# Screening crystals of three elements for a target effective electron mass

To identify which of 11 crystals of three elements has an effective electron mass of 1.44 mₑ, within 0.04 mₑ, candidates are calculated singly with LAK in VASP. The calculations used structures previously relaxed with r2SCAN. Values of minimum direct gap for all candidates are available from previous calculations:

```
candidate            minimum direct gap (eV)
Zr3SiO8 (P2/m)                           3.3
AlInO3 (Imma)                            2.8
CsScSe2 (R-3m)                           2.5
AlBAs2 (I2_12_12_1)                      1.6
ZrAl2O5 (Cmcm)                           5.5
SiGe3O8 (P2/m)                           3.5
ZrHf3O8 (R-3m)                           4.3
GaBP2 (R3m)                              1.8
Li3AgSe2 (R-3m)                          2.3
ScAlN2 (Cm)                              3.3
MgHg7O8 (Cm)                             0.5
```

The choice of candidates follows a trend seen in earlier results for crystals of three elements, where a larger minimum direct gap mostly goes with a larger effective electron mass.

The first candidate is SiGe3O8, with a calculated effective electron mass of 0.33 mₑ. The result is too low. The next candidate, ZrAl2O5, has a larger minimum direct gap (5.5 eV) and gives 1.43 mₑ. The search ends here, since this crystal meets the target within the tolerance.